This section finds the pressure that gives Rb (bcc) a volume per atom of 78.6 Å³. The tolerance is 1.0 Å³. r2SCAN calculations in the unnamed plane-wave code are used. Calculations can be done at 0, 0.3, 0.7 and 1.5 GPa only.

We start at 1.5 GPa. The result is 69.2 Å³. The value so far is too low. Since pressure lowers the volume per atom, the next setting is 0.3 GPa. It gives 86.4 Å³. From a straight line through the last two points, the target lies at about 0.84 GPa. The run at 0.7 GPa gives 78.7 Å³. At 0.7 GPa, the result of 78.7 Å³ lies within tolerance of the target. The search ends here.